# Finding a match for a given ionisation energy in films that contain antimony

Search among 15 films that contain antimony for an ionisation energy of 4.490 eV, tolerance 0.030 eV. Method: PBE in GPAW 26.7.0, one candidate per run.

The table lists the band gap for each candidate, from earlier calculations.

\begin{tabular}{lrrr}
\hline
candidate & crystal structure & film & band gap (eV) \\
\hline
Ga2BiSb(110) & I-42d & 8.9 Å & 0.32 \\
Al3SbAsP(11-20) & P3m1 & 8.2 Å & 0.94 \\
Sb4Te3Se3(010) & C2/m & 6.2 Å & 0.22 \\
Al3Ga2Sb5(010) & Cm & 4.4 Å & 1.24 \\
AlGaSbAs(010) & Cm & 6.3 Å & 0.69 \\
AgSbTe2(11-20) & R-3m & 4.4 Å & 0.76 \\
Sn2Sb2Se5(010) & Cm & 11.8 Å & 0.94 \\
InSb3Te4Se2(010) & Cm & 8.4 Å & 1.06 \\
Ga3SbAs2(010) & Imm2 & 12.5 Å & 0.57 \\
BiSb3Te4Se2(010) & Cm & 4.2 Å & 1.60 \\
PbSbAsO6(11-20) & P312 & 10.4 Å & 2.46 \\
Al2GaSbAs2(11-20) & P3m1 & 8.4 Å & 0.95 \\
Ga2InSb3(010) & Imm2 & 13.5 Å & 0.49 \\
GaIn2SbAs2(010) & Imm2 & 19.6 Å & 0.23 \\
Al2SbAs(11-20) & R3m & 8.5 Å & 0.93 \\
\hline
\end{tabular}

Earlier results on films that contain antimony are used here. In that group, the ionisation energy is mostly higher where the band gap is larger. Run 1 is InSb3Te4Se2(010). The ionisation energy comes out at 5.199 eV. Too high, so we look for a smaller band gap. Ga2InSb3(010) has 0.49 eV. It gives 4.503 eV. This is the crystal in question, and the search is done.